The exercise asked at which biaxial strain in the (100) plane the volume per atom of Fe4CoNi3 (P4mm) reached 11.123 Å³, within 0.030 Å³. Calculations with PBEsol in VASP 6.6.1 were used to answer it. Calculations were limited to the settings -1.2, 0, +1.2 and +2.4 %.

We began at 0 % and obtained 10.763 Å³. Given a value that was too low, and given that stretching a crystal usually gives it more volume, the search moved to +1.2 %. The calculation returned 10.944 Å³.

Treating the last two results as lying on a straight line gave an estimate of about +2.4 %, so the next run was made at +2.4 %, yielding 11.140 Å³. The value was within the tolerance of the target, which ended the search.